On the dependence of the mean nearest-neighbour distance of Mn3RhN (Pm-3m) on pressure

This section determines the pressure at which Mn3RhN (Pm-3m) attains a mean nearest-neighbour distance of 1.9897 Å, within 0.0010 Å, using LDA calculations carried out in VASP. Calculations are available at 0, 3, 6 and 12 GPa and at no other settings.

We begin at 0 GPa, where the calculation yields 1.9934 Å. With the current result too high, the next step follows from the fact that pressure usually brings the atoms closer together. That step is 3 GPa, and its value is 1.9876 Å. Although the results for the neighbouring settings 0 GPa and 3 GPa enclose the target of 1.9897 Å, both remain outside the tolerance. The best of them is 3 GPa, which gives 1.9876 Å. By linear interpolation the target would be reached at about 1.9 GPa.